**Finding the biaxial strain in its plane that gives GeSnSe4 (single layer) the ionisation energy we want**

Here we're looking for the biaxial strain in its plane that gives GeSnSe4 (single layer) an ionisation energy of 6.24 eV, within 0.02 eV. The calculations are done with LDA in GPAW. Before any of this, the crystal structures were relaxed using PBE. We can only run it at 0, +0.8, +1.6 and +3.2 %, so those are the settings to pick from.

Our first run is at 0 %, and it comes out at 6.04 eV. Here the first run already used the outermost setting and landed too low. With only one side left to try, we take +0.8 %, and the result is 6.12 eV. From a straight line through the last two runs, the target should be around +2.00 %. We run at +1.6 %, the nearest available setting, and get 6.19 eV. Right direction, not enough. Next we try +3.2 %, further along, and get 6.31 eV. So the search ends without a match. The settings +1.6 % and +3.2 % sit next to each other and bracket 6.24 eV, yet both miss the tolerance. The best we have is +1.6 % with 6.19 eV, and interpolating linearly puts the target at roughly +2.27 %.